## Finding a target shear modulus among crystals of four elements

This section records a search among 12 crystals of four elements for one with a shear modulus of 18.04 GPa, within 4.00 GPa. Each candidate was calculated in turn with PBE in the unnamed code. Earlier calculations give the volume per atom of all candidates, as listed below.

```json
[
  {"candidate": "K2MgMnF6", "structure": "C2/m", "volume per atom (Å³)": 14.44},
  {"candidate": "MgAu2SiS4", "structure": "Pmn2_1", "volume per atom (Å³)": 23.39},
  {"candidate": "ScAlGa4N6", "structure": "Cm", "volume per atom (Å³)": 12.03},
  {"candidate": "KLaSn2O6", "structure": "P4/mmm", "volume per atom (Å³)": 13.85},
  {"candidate": "TaNbCoRu5", "structure": "Immm", "volume per atom (Å³)": 14.38},
  {"candidate": "ZnHg2Te2S", "structure": "Cm", "volume per atom (Å³)": 30.72},
  {"candidate": "ScAlInN3", "structure": "Cc", "volume per atom (Å³)": 13.50},
  {"candidate": "Pb2BrClF2", "structure": "P4mm", "volume per atom (Å³)": 22.44},
  {"candidate": "TaNbAg2O6", "structure": "P4/m", "volume per atom (Å³)": 12.47},
  {"candidate": "SiGe3Sn2N8", "structure": "R-3m", "volume per atom (Å³)": 11.03},
  {"candidate": "Ba2ZrNbO6", "structure": "P4/mmm", "volume per atom (Å³)": 14.56},
  {"candidate": "Al2GaSb2As", "structure": "Imm2", "volume per atom (Å³)": 27.84}
]
```

For crystals of four elements, earlier results indicate that a larger volume per atom mostly goes with a smaller value of shear modulus, and I chose the candidates with this in mind. My first calculation was for TaNbCoRu5. The result is 124.05 GPa. Since the result is too high, the next candidate has a larger volume per atom. I chose ZnHg2Te2S (30.72 Å³), which gives 16.58 GPa. The candidate ZnHg2Te2S gives 16.58 GPa and meets the target of 18.04 GPa, after two runs.